The thickness of a film with (110) faces at which KCl (CsCl type) reaches a given electron affinity

For KCl (CsCl type), the question is which thickness of a film with (110) faces brings the electron affinity to 1.161 eV, within 0.005 eV. Runs with PBE+D4 in CP2K settle it. Calculations are available only at the following settings: 8.1, 10.9, 13.6 and 16.3 Å.

The search starts at 10.9 Å, where the calculation gives 1.215 eV. Too high, then. To learn which way the value moves, a second run is made at 16.3 Å, yielding 1.163 eV. The target of 1.161 eV is thus met within the tolerance, and the search ends.